## The biaxial strain in the (100) plane at which AlInP2 (P-4m2) attains a given band gap

A search was made for the biaxial strain in the (100) plane at which the band gap of AlInP2 (P-4m2) equals 1.44 eV to within 0.01 eV, using PBEsol as implemented in Quantum ESPRESSO. Calculations are available only at 0, +0.8, +1.6 and +2.4 %, so the search is confined to these settings.

At 0 %, the initial run yields 1.50 eV. With the first run placed at one end of the range of settings and its result too high, the remaining candidates all lay on one side, and the following run, at +0.8 %, gave 1.44 eV. That result falls within the tolerance, which brought the search to an end.